Looking for the share of V replaced by Mo that puts the maximum zone-centre vibration frequency of VB2 (P6/mmm) at 853.34 cm⁻¹ to within 4.00 cm⁻¹, using PBEsol calculations in VASP. The available settings are limited to 0, 33.3, 66.7 and 100 %, and the answer must be sought among these.

First run at 33.3 %: 931.35 cm⁻¹. Above target. A second run at 0 % should show the direction. It gives 941.28 cm⁻¹.

That went the wrong direction. Next is 100 % on the other side, which gives 851.78 cm⁻¹. That matches 853.34 cm⁻¹ within the tolerance. Search finished. For the record, interpolation between runs puts exactly 853.34 cm⁻¹ at about 98.7 %.